Finding the biaxial strain in the (001) plane at which Ag (fcc) reaches a target in-plane stress

To find out at which biaxial strain in the (001) plane the in-plane stress of Ag (fcc) equals -1.66 GPa to within 0.10 GPa, a series of EAM calculations was run in LAMMPS. Only the settings -1.5, -0.75, +0.75 and +1.5 % were available for the runs.

The first run, at -0.75 %, gives -0.75 GPa.
Physics gives a clear hint here: more stretching needs more tensile stress. With the value too high, the next setting to try was -1.5 %, and it produced -1.62 GPa.
That is within the tolerance, so this run concluded the search.